### Finding the biaxial strain in the (0001) plane that gives MoN (NiAs type) a chosen mean nearest-neighbour distance

We want to find the biaxial strain in the (0001) plane at which MoN (NiAs type) has a mean nearest-neighbour distance of 2.1806 Å, within 0.0006 Å. To find it, we use calculations with PBE, carried out in Quantum ESPRESSO 7.5. Calculations are available only at the following settings: 0, +0.5, +1 and +1.5 %.

Our starting point is 0 %, which gives 2.1771 Å.

The value so far is too low. Since stretching a crystal usually moves its atoms apart, the next setting should lie on the side this indicates, so we try +0.5 %. It gives 2.1807 Å.

This is within the tolerance of the target, so the search ends here.